Using PBE in Quantum ESPRESSO, we look for the strain along [010] under uniaxial stress at which LaYTa2O8 (P2) has a volume per atom of 13.32 Å³, give or take 0.01 Å³. Calculations are only available at the following settings: -0.5, 0, +0.5 and +1 %.

At 0 %, the first run gives 13.35 Å³. With the value too high at this point, the physics helps: stretching a crystal usually gives it more volume. Following that, the next setting is -0.5 %, which gave 13.32 Å³. With that, the result is within the tolerance and the search is done.